Target density of ZrTiSi2 (Pmn2_1) and the corresponding strain along [100] under uniaxial stress

For ZrTiSi2 (Pmn2_1), the strain along [100] under uniaxial stress that brings the density to 4.954 g/cm³ within 0.006 g/cm³ was sought through calculations with PBE in VASP. Only the values -3, -1.5, 0, +1.5 and +3 % can be sampled in the calculations.

The search was begun at −1.5 %, where 4.987 g/cm³ was obtained. The result up to this point was too high. This, together with the fact that stretching a crystal usually lowers its density, led to +1.5 % being calculated next, and 4.926 g/cm³ was obtained.

A linear estimate from the last two runs places the target near +0.1 %. The run was made at 0 %, the closest setting available, and gave 4.957 g/cm³. The target of 4.954 g/cm³ was thus met within the tolerance, and no further runs were made.

The runs described above are listed in the following table in the order in which they were performed.

```
strain (%),density (g/cm³)
-1.5,4.987
1.5,4.926
0,4.957
```